In5SbAs4 (Cm): finding the share of In replaced by Pb that gives the wanted lattice parameter a

This report tracks a search: we vary the share of In replaced by Pb for In5SbAs4 (Cm) until its lattice parameter a reaches 14.536 Å within 0.009 Å, calculating with PET-MAD-S 1.6+D3(BJ) in UPET. We restrict the search to 0, 6.67, 10 and 20 %, since the setup allows runs at these settings only.

Our first run uses 6.67 % and returns 14.503 Å. This is too low, and one run does not show which way to go, so we make a second run at 20 %. It gives 14.638 Å. A linear estimate from the last two runs puts the target near 9.9 %. We run the nearest available setting, 10 %, and get 14.534 Å. This falls within the tolerance, which completes the search in three runs.